LDA calculations in CP2K 2026.2 are used to identify, among 10 crystals that contain selenium, a crystal whose density of states near the Fermi level equals 0.7 states/eV per atom within 0.1 states/eV per atom. One candidate is calculated at a time. The geometries used here were obtained from an earlier relaxation with PBE.

Known values of the mean atomic mass are given for all candidates in the following table.

```
candidate	mean atomic mass (u)
Cr3Se4 (C2/m)	67.41
CrSe (wurtzite)	65.48
Zn2Sn2TeSe3 (Pmmm)	91.59
Zr2As3Se (P4mm)	81.03
V2SeI2O (P4mm)	75.11
CrSe (zinc blende)	65.48
Co2SeI2O (P4mm)	77.77
Cd2Sn2TeSe3 (Pmmm)	103.34
CrSe (NiAs type)	65.48
Hg2Sn2TeSe3 (Pmmm)	125.39
```

The choice of candidates is guided by earlier results for crystals that contain selenium, in which those with a higher mean atomic mass mostly show a lower density of states near the Fermi level. Calculation of the first candidate, Cr3Se4, gives 0.3 states/eV per atom. The result lies below the target, and the next candidate is therefore CrSe (wurtzite), whose mean atomic mass is lower at 65.48 u. A value of 0.7 states/eV per atom is obtained. This crystal is therefore the one sought, and the search was ended after two runs.